# Solving for the biaxial strain in the (0001) plane at which NbCuO3 (R-3c) reaches a target strain normal to the plane

The target is a strain normal to the plane of -2.859 % for NbCuO3 (R-3c), within 0.300 %. The setting to vary is the biaxial strain in the (0001) plane. Each run uses SevenNet-l3i5+D3(BJ) in SevenNet 0.13.0. We can run the calculation at -2, -1, +1 and +2 %, and at no other setting.

A run at -2 % comes first. It returns 2.985 %. The value so far is too high. We know that a crystal that is stretched in a plane usually gets thinner across it. The next setting is therefore -1 %. It gives 1.474 %. From the last two runs, a straight line gives about +1.9 %. We take +2 %, the nearest setting. It returns -2.879 %. This is close enough. The search is complete after three runs.

Below is the complete list of runs, in the order in which they were done.

| strain (%) | normal strain (%) |
|---|---|
| -2 | 2.985 |
| -1 | 1.474 |
| 2 | -2.879 |